The question is at which biaxial strain in the (100) plane the strain normal to the plane of Si5Ge3 (Amm2) reaches −0.766 %, within 0.200 %. Calculations with SevenNet-0 in SevenNet answer it. Runs are available only at -2, -1, +1 and +2 %.

At −1 %, the first run gives 0.780 %.
The last result was too high. The next setting was chosen on the side indicated by a known effect. That effect is that a crystal that is stretched in a plane usually gets thinner across it. With +2 %, the value is −1.506 %.
From a straight line through the last two runs, the target lies at about +1.0 %. At +1 %, the nearest setting, the result is −0.767 %.
The target of −0.766 % is reached within the tolerance. The search ends here after three runs.